Searching crystals that contain barium for a chosen effective hole mass

We search among 11 crystals that contain barium for one with an effective hole mass of 1.9 mₑ. A difference of 0.1 mₑ is allowed. Each candidate is calculated in turn with r2SCAN in the unnamed code. For each candidate, earlier calculations provide the band gap. The following table collects them.

```
candidate           band gap (eV)
BaHfTi2O7 (Imma)            2.993
BaLiScTeO6 (F-43m)          1.828
BaHfAl2O6 (R32)             3.785
BaCaHf2O6 (I-42m)           4.699
Ba3MoO6 (C2/m)              2.355
Ba2Hf2S3O3 (Fmmm)           1.236
BaSrO4 (P4/mmm)             3.035
BaW2S6 (C2/m)               0.779
BaTaAlPbO6 (F-43m)          3.876
BaSrO4 (Cmmm)               3.073
Ba2Nb2O7 (C2/m)             4.811
```

Earlier results for crystals that contain barium show a pattern. Those with a larger band gap mostly have a larger effective hole mass. We use this to choose the next candidate. Our first choice is BaW2S6. The calculated effective hole mass is 0.7 mₑ. The value is below the target. Next comes Ba3MoO6, whose band gap is larger at 2.355 eV. The result is 1.9 mₑ. The result is close enough to 1.9 mₑ, and the search stops here.